Using the unnamed code with HSE06, I determine which of 17 crystals of space group Cm has a band gap of 2.124 eV, to within 0.100 eV, by calculating one candidate after another. All structures used here had first been relaxed with r2SCAN.

The table lists the known mean atomic mass of each candidate.

| candidate | mean atomic mass (u) |
|---|---|
| AlGa7N8 | 39.2 |
| Zn2CdTe2S | 88.4 |
| CaCuAuSn2 | 107.6 |
| MgCd5S6 | 64.9 |
| GaIn3P4 | 67.3 |
| Al6As5P | 47.3 |
| Sc3Ga2InN6 | 39.4 |
| Al2InB3Sb6 | 77.6 |
| AlIn4Sb5 | 109.5 |
| Y3Ga2InN6 | 50.4 |
| Si5Ge2Sn | 50.5 |
| Al7Sb4As3 | 64.3 |
| Zn2AlAgSO3 | 43.2 |
| TaVMoO8 | 41.4 |
| VMoGe3As | 73.3 |
| Ga3InTe2S4 | 70.7 |
| GaIn3Te2S4 | 79.8 |

In earlier results for crystals of space group Cm, the ones with a higher mean atomic mass have mostly shown a smaller band gap. This guides which candidate I try next.

For the first candidate, CaCuAuSn2, the result is 0.000 eV.

The value is below the target. I move to Al7Sb4As3, whose mean atomic mass is lower (64.3 u), and obtain 1.500 eV.

I estimate with a straight line through the last two results that the target lies at a mean atomic mass of about 46.3 u. The nearest remaining candidate, Al6As5P (47.3 u), gives 2.083 eV.

That matches the target of 2.124 eV within the tolerance, and I stop after three runs.